Target: a formation energy of -0.27 eV/atom within 0.04 eV/atom, among 10 crystals of space group C2 that contain sulfur. Each candidate was calculated individually with PBE using the unnamed code.

The candidates and their volumes per atom, as obtained in earlier calculations, are as follows.

```
candidate    volume per atom (Å³)
KMnP2S7                     25.39
Sc4SeS2O3                   16.54
ZnHg2S3                     25.34
Si4Se7S                     26.95
AlInHgSe2S2                 26.72
Ge4Se7S                     29.14
Sc2B2S5O                    17.61
KInP2S7                     27.39
Nb2S5                       26.92
Ge2Se3S                     28.65
```

For crystals of space group C2 that contain sulfur, earlier results indicate that the formation energy tends to be higher when the volume per atom is larger. This was used to select the next candidate.

Starting with AlInHgSe2S2, the formation energy comes out as -0.61 eV/atom. To raise the result, a candidate with a larger volume per atom was selected: Ge2Se3S, with 28.65 Å³. It gives -0.27 eV/atom. Ge2Se3S yields -0.27 eV/atom and thus reaches the target of -0.27 eV/atom after two runs.